This section reports on a search among 11 nitrogen-doped crystals for one with a substitution energy of -3.14 eV, with a tolerance of 0.30 eV. Each candidate is calculated in turn with PBEsol in VASP.

Earlier calculations give the following values of the change in volume per atom for the candidates.

```json
[
  {"candidate": "In4SeS3", "crystal structure": "Pm", "defect": "N-doped, cell of 32 atoms", "change in volume (%)": -3.53},
  {"candidate": "YNbSi2O8", "crystal structure": "I-4", "defect": "N-doped, cell of 24 atoms", "change in volume (%)": 0.84},
  {"candidate": "Si7Ge", "crystal structure": "Pm", "defect": "N-doped, cell of 32 atoms", "change in volume (%)": -4.61},
  {"candidate": "YTaO4", "crystal structure": "P2_1", "defect": "N-doped, cell of 24 atoms", "change in volume (%)": 1.11},
  {"candidate": "Zn2Al3InO8", "crystal structure": "Cm", "defect": "N-doped, cell of 28 atoms", "change in volume (%)": 0.34},
  {"candidate": "Si2GeSnC2", "crystal structure": "P3m1", "defect": "N-doped, cell of 24 atoms", "change in volume (%)": -0.24},
  {"candidate": "Mg2Zn2Se3S", "crystal structure": "P3m1", "defect": "N-doped, cell of 32 atoms", "change in volume (%)": -3.22},
  {"candidate": "RbTlO", "crystal structure": "P4/nmm", "defect": "N-doped, cell of 24 atoms", "change in volume (%)": -1.77},
  {"candidate": "AlGaO3", "crystal structure": "R32", "defect": "N-doped, cell of 40 atoms", "change in volume (%)": 0.55},
  {"candidate": "Y2H2C", "crystal structure": "P-3m1", "defect": "N-doped, cell of 30 atoms", "change in volume (%)": -1.53},
  {"candidate": "Nb2AlC", "crystal structure": "P6_3/mmc", "defect": "N-doped, cell of 32 atoms", "change in volume (%)": -0.28}
]
```

The choice among the candidates draws on earlier results for nitrogen-doped crystals, in which those with a larger change in volume per atom mostly also have a higher substitution energy.

The first candidate is N-doped Si2GeSnC2, whose substitution energy comes out as -1.55 eV. Because the result is too high, a candidate with a smaller change in volume per atom followed, namely N-doped Y2H2C with -1.53 %. The calculated value is -3.33 eV. The result matches the target of -3.14 eV, so this is the crystal that was looked for.